Calculations with PET-OMat-S, performed in UPET, are used to find the pressure at which MnZn3Te3Se (Amm2) has a lattice parameter b of 8.349 Å, allowing a deviation of 0.010 Å. Calculations are available only at the settings 0, 1, 2 and 4 GPa.

The search begins at 0 GPa, where the result is 8.588 Å. At this stage the value was too high. It is known that pressure usually shortens the lattice parameters. The search therefore turned to 1 GPa, and the result was 8.519 Å. A linear estimate from the last two results places the target near 3.5 GPa. The closest setting that can be used is 4 GPa, and it yields 8.353 Å. This meets the target of 8.349 Å within the tolerance, and the search concludes after three runs.